Defect formation energy across copper interstitials in crystals that contain arsenic: locating a target value

Among 12 copper interstitials in crystals that contain arsenic, we seek one whose defect formation energy is 1.25 eV within 0.02 eV, calculating candidates one by one with MACE-MPA-0 in MACE. The table below lists the maximum shift of a host atom of every candidate, taken from earlier calculations.

\begin{tabular}{lrrr}
\hline
candidate & crystal structure & defect & max. shift of a host atom (Å) \\
\hline
CaMgZn4As4 & P2/m & Cu interstitial, cell of 31 atoms & 0.646 \\
CaSbAsO6 & P312 & Cu interstitial, cell of 28 atoms & 0.156 \\
Ga3InSb3As & Amm2 & Cu interstitial, cell of 33 atoms & 0.247 \\
Al3AsP2 & P3m1 & Cu interstitial, cell of 25 atoms & 0.070 \\
Ba3AlAs3 & Cmce & Cu interstitial, cell of 29 atoms & 0.707 \\
GaAs & wurtzite & Cu interstitial, cell of 37 atoms & 0.087 \\
Ga2AsP & Cm & Cu interstitial, −0.75\% biaxial strain in the (11-20) plane, cell of 37 atoms & 0.069 \\
Ga6SbAs5 & Cm & Cu interstitial, cell of 25 atoms & 0.190 \\
AlIn2As3 & Imm2 & Cu interstitial, cell of 31 atoms & 0.131 \\
Al5GaAs6 & Pmm2 & Cu interstitial, cell of 25 atoms & 0.103 \\
Al2GaAs2P & P3m1 & Cu interstitial, cell of 25 atoms & 0.118 \\
AlAs & zinc blende & Cu interstitial, cell of 55 atoms & 0.068 \\
\hline
\end{tabular}

For copper interstitials in crystals that contain arsenic, earlier results link a larger maximum shift of a host atom with a lower defect formation energy in most cases, which indicates where to look next. The search opens with the Cu interstitial in Al2GaAs2P, at 1.22 eV. Since the result falls short of the target, the next choice is the Cu interstitial in Al5GaAs6, whose maximum shift of a host atom of 0.103 Å is smaller. It yields 1.16 eV. Against the rule of thumb, the value for the Cu interstitial in Al5GaAs6 is further from the target than before. The maximum shift of a host atom is therefore not all that counts, and further candidates follow. The next candidate, the Cu interstitial in Ga2AsP, has a smaller maximum shift of a host atom of 0.069 Å, chosen because the last result was too low. Its result is 1.59 eV. The value is too high, which points to a larger maximum shift of a host atom. The next candidate, the Cu interstitial in GaAs at 0.087 Å, gives 1.25 eV. This crystal is the one sought, which ends the search after four runs.